Goal: a density of 5.61 g/cm³ for Ta2NbVO10 (Pm), within 0.01 g/cm³, by choice of biaxial strain in the (100) plane. The runs are done with PET-OMat-S in UPET. Only the settings -1, 0, +1 and +2 % are available for runs.

Starting at 0 % gives 5.68 g/cm³.

It is known that stretching a crystal usually lowers its density. The value so far is too high, so the next run uses +2 %, with a result of 5.53 g/cm³.

Fitting a straight line to the last two results puts the target near +0.9 %. The run at +1 %, the nearest setting, gives 5.61 g/cm³.

The value is close enough to the target, so the search ends after three runs.